For BP (wurtzite), the aim is a mean nearest-neighbour distance of 2.118 Å, within 0.020 Å. The share of P replaced by Sb is varied, and each setting is calculated with PBEsol in the unnamed plane-wave code. Calculations are available only at 0, 16.7, 66.7, 83.3 and 100 %.

The first setting tried is 100 %. It gives 2.255 Å. The first run used an extreme setting, and its value was too high. Only settings on one side therefore remain. The next run uses 83.3 %. It gives 2.123 Å. The target of 2.118 Å is thus met within the tolerance. The search ends after two runs.